**Working out the biaxial strain in the (001) plane needed for a given mean nearest-neighbour distance in CaF2 (fluorite)**

We wanted to find the biaxial strain in the (001) plane at which CaF2 (fluorite) had a mean nearest-neighbour distance of 2.378 Å, give or take 0.001 Å. For that we ran PBE in Quantum ESPRESSO. Only the settings -1.5, -1, -0.5 and 0 % are admissible for the calculations.

Our first try was at 0 %, which came out at 2.383 Å. At this point the value was too high. We knew that stretching a crystal usually moves its atoms apart, so we moved to -0.5 %, which gave 2.378 Å. That was within the tolerance, so we stopped there.